**ScGaN2 (R-3m): finding the share of Ga replaced by Al that gives the wanted refractive index**

At what share of Ga replaced by Al does the refractive index of ScGaN2 (R-3m) reach 3.008, within 0.009? We answer this with PBE calculations in VASP. Only a fixed set of settings can be run: 0, 33.3, 66.7 and 100 %.

Our first setting is 66.7 %. It gives 2.882. We are below the target, but one run gives no direction. The second run, at 100 %, gives 2.834. We moved away from the target, so we go the other way. At 33.3 % we get 2.943. The last step helped but did not reach the target. We go further, to 0 %. It gives 3.012. That falls within the tolerance. We are done after four runs.